Here we search for the share of Ge replaced by C that gives Si4Ge3Sn (P3m1) a lattice parameter c of 12.798 Å, within 0.090 Å, using PBEsol in Quantum ESPRESSO. Keep in mind that runs can be done at 0, 33.3, 66.7 and 100 % and nowhere in between.

The first run, at 100 %, gives 11.400 Å. The first result, taken at an end of the range, was too low. That leaves settings on one side only, so we go on with 66.7 %, which yields 12.020 Å.

From the last two runs, a linear estimate puts the target at about 25 %. At 33.3 %, the nearest available setting, the result is 12.749 Å. That is close enough to 12.798 Å, so we stop.

The following table summarises each run in the order of calculation.

| share replaced (%) | c (Å) |
|---|---|
| 100 | 11.400 |
| 66.7 | 12.020 |
| 33.3 | 12.749 |